Finding the strain along [100] under uniaxial stress that gives Sc5In2N7 (Immm) a wanted volume per atom

For Sc5In2N7 (Immm), we look for the strain along [100] under uniaxial stress that brings the volume per atom to 11.499 Å³, within 0.008 Å³. Each setting is calculated with PET-OMAD-S, using UPET. Only the following settings can be run: -2.4, -1.6, -0.8 and 0 %.

Run 1 is at 0 %. It gives 11.549 Å³. The value so far is too high. Since stretching a crystal usually gives it more volume, the next setting should lie on the side that corrects this, so the next run uses -1.6 %. It gives 11.443 Å³.

A straight line through the last two runs reaches the target at about -0.75 %. The nearest available setting is -0.8 %, which gives 11.496 Å³. The result falls within the tolerance. No further runs are needed.

The following table sets out each of these runs in the order in which it was made.

| strain (%) | volume per atom (Å³) |
|---|---|
| 0 | 11.549 |
| -1.6 | 11.443 |
| -0.8 | 11.496 |